Here the task is to find which strain along a shortest lattice vector under uniaxial stress gives Al2GaIn3Se6 (single layer) a minimum direct gap of 1.40 eV, within 0.01 eV, and LDA calculations in CP2K 2026.2 do the work. The geometries used here come from an earlier relaxation with PBE. Keep in mind, though, that runs are possible at 0, +0.75, +1.5 and +2.25 % and nowhere in between.

We start at 0 %, which gives 1.51 eV. The first run lay at the limit of the available settings, and its value is too high. Of the settings left, +1.5 % is taken next. The result is 1.44 eV. From the last two runs, a straight line suggests about +2.36 %. So +2.25 % is next, being the nearest we have, and it comes out at 1.40 eV. That result is within the tolerance, and the search ends.